At which share of K replaced by Na does the density of K (bcc) reach 0.985 g/cm³, within 0.007 g/cm³? Calculations with PET-OMAD-S in UPET 0.3.1 can answer this. Runs were possible at a fixed set of settings only. These were 0, 25, 50, 75 and 100 %.

The first run is at 0 %. It gives 0.920 g/cm³. The search began at an extreme setting. The result came out too low. Only settings on one side can raise it, so 25 % is next. The new value is 0.961 g/cm³. A straight line through the last two runs hits the target at about 40 %. The nearest available setting is 50 %. It gives 0.984 g/cm³. The target is reached, and the search ends after three runs.